Calculations with G0W0@r2SCAN in VASP are used to determine the pressure at which the minimum direct gap of RuO4 (C2/c) equals 4.396 eV, within 0.040 eV. The calculations were performed on structures previously relaxed with r2SCAN+D3(BJ). The settings at which a calculation may be performed are restricted to 0, 1.5, 3 and 6 GPa.

At 0 GPa, the calculation yields 4.904 eV. At the first setting, which lies at one end of those available, the value is too high. It follows that the next candidate is 3 GPa. This run gives 4.418 eV. This is within the tolerance, and the search is ended.